# Search for the pressure at which GaAlAs2 (P-4m2) reaches a target mean nearest-neighbour distance

For GaAlAs2 (P-4m2), the pressure is varied until the mean nearest-neighbour distance comes within 0.0020 Å of 2.4500 Å, with each setting calculated in UPET 0.3.1 at the PET-OMat-S level. Runs are restricted to the settings 0, 1, 2 and 3 GPa.

The search is started at 0 GPa, where 2.4840 Å is found.

The value obtained so far is too high. Since pressure usually brings the atoms closer together, the next run is made with 1 GPa, which gives 2.4715 Å.

A straight line through the last two runs reaches the target at about 2.7 GPa. The nearest available setting, 3 GPa, is used next and gives 2.4489 Å.

This is within the tolerance around the target of 2.4500 Å, and the search is ended after three runs.